The aim was to find the share of Se replaced by S at which the volume per atom of GeSe2 (Fdd2) reached 34.064 Å³, within 0.200 Å³. This was answered with PBE calculations in VASP 6.6.1. Only the settings 0, 25, 50, 83.3 and 100 % were available for the runs.

The first run, at 50 %, gave 31.724 Å³. Too low so far. One run alone could not show the direction, and a second was made at 0 %, with 34.104 Å³. The result fell within the tolerance, and no further runs were needed.